Progress on matching a set bulk modulus among crystals of space group I4/m

Our aim was to identify, among 10 crystals of space group I4/m, a crystal with a bulk modulus of 236.6 GPa to within 9.0 GPa. Each candidate's bulk modulus was calculated in turn with PET-OMAD-S in UPET.

The volume per atom of each candidate is known from earlier calculations and is listed in the table below.

```json
[
  {"candidate": "Ta4WC5", "volume per atom (Å³)": 10.8},
  {"candidate": "In2Te5", "volume per atom (Å³)": 33.2},
  {"candidate": "Nb4C5", "volume per atom (Å³)": 11.8},
  {"candidate": "Sn4S5", "volume per atom (Å³)": 23.7},
  {"candidate": "CdPb4Te5", "volume per atom (Å³)": 32.1},
  {"candidate": "Cs5Br4Cl", "volume per atom (Å³)": 45.3},
  {"candidate": "Ni4Mo", "volume per atom (Å³)": 11.2},
  {"candidate": "TiW4", "volume per atom (Å³)": 15.6},
  {"candidate": "YIn4N5", "volume per atom (Å³)": 12.9},
  {"candidate": "Y5AuTe4", "volume per atom (Å³)": 27.5}
]
```

Among crystals of space group I4/m, a larger volume per atom has generally gone together with a lower bulk modulus in earlier results, so the search was steered accordingly.

Our starting point was In2Te5, for which the calculation gave 22.5 GPa. The result was too low. We therefore chose a candidate with a smaller volume per atom, Ni4Mo with 11.2 Å³, and obtained 230.2 GPa. That matches the target of 236.6 GPa, and the search was complete.